# Screening of crystals of space group P4/mmm by degree of spin polarisation near the Fermi level

A degree of spin polarisation near the Fermi level of 31.10 %, within 3.00 %, was sought among 9 crystals of space group P4/mmm by calculating one candidate at a time with PBEsol in VASP 6.6.1. Earlier calculations have provided the mean nearest-neighbour distance for each candidate. These values are given below.

<table>
<tr><th>candidate</th><th>mean nearest-neighbour distance (Å)</th></tr>
<tr><td>MnFeNi2</td><td>2.460</td></tr>
<tr><td>BaSrMn2O6</td><td>2.069</td></tr>
<tr><td>VPb2BiO6</td><td>2.118</td></tr>
<tr><td>Ta4CoRu</td><td>2.576</td></tr>
<tr><td>CoCu4Ru</td><td>2.400</td></tr>
<tr><td>Mn2FeCo</td><td>2.411</td></tr>
<tr><td>MnFeNi6</td><td>2.461</td></tr>
<tr><td>Ca2TiCrO6</td><td>2.037</td></tr>
<tr><td>Ca2TiMnO6</td><td>2.028</td></tr>
</table>

Among crystals of space group P4/mmm, a larger mean nearest-neighbour distance has been found in earlier results to go mostly with a lower degree of spin polarisation near the Fermi level, and the choice of candidates was guided accordingly.

First, CoCu4Ru was calculated, yielding a degree of spin polarisation near the Fermi level of 70.04 %. This result is too high, so a candidate with a larger mean nearest-neighbour distance was taken next: Ta4CoRu, with a mean nearest-neighbour distance of 2.576 Å. It gave 14.46 %. According to a linear estimate, a mean nearest-neighbour distance of about 2.523 Å is required. The nearest candidate left is MnFeNi6, at 2.461 Å, which gave 40.78 %. The search for a crystal with a target of 31.10 % ended without success. It was inferred from the results and from the guiding rule that the mean nearest-neighbour distance of such a crystal should lie between 2.461 Å and 2.576 Å. No untried candidate was available in this range, and the closest result recorded was MnFeNi6's, at 40.78 %.